**Which of the crystals that contain iron meets the formation energy target**

Using PBE in Quantum ESPRESSO 7.5, candidates from 10 crystals that contain iron are calculated in turn to find a formation energy of -2.23 eV/atom, within 0.09 eV/atom.

Candidates with their known mean atomic mass:

```
candidate           mean atomic mass (u)
NbV2FeO8 (C2/m)                       32
Fe3Mo (Fm-3m)                         66
LiTiFeO4 (Imm2)                       25
La2AlFeO6 (P4/mmm)                    46
FeBS3 (R-3c)                          33
Fe2NiPt3 (P2/m)                      126
LuFeBi2O6 (R3)                        74
FeNi2SbO6 (R3)                        39
Fe3Co2Ni (Cmmm)                       57
MnFeCoPd (Amm2)                       69
```

For crystals that contain iron, earlier calculations found a higher formation energy mostly where the mean atomic mass is higher. The next candidate is picked on that basis.

The search begins with MnFeCoPd, whose formation energy is 0.00 eV/atom. Since the value is too high, LiTiFeO4 is tried next for its lower mean atomic mass of 25 u. It gives -2.20 eV/atom. That matches the target of -2.23 eV/atom within the tolerance. Search done after two runs.